The task: find the biaxial strain in its plane at which NbCrSe4 (single layer) has a maximum atomic spin moment of 2.189 μB, to within 0.009 μB. Each run is a PBEsol calculation in GPAW 26.7.0. Only the settings -1.2, 0, +1.2 and +2.4 % are available for runs.

Start with 0 %: the result is 2.247 μB.

Too high. To learn which way to move, we run a second time at −1.2 % and get 2.190 μB. The result is within the tolerance, so no more runs are needed. The search took two runs.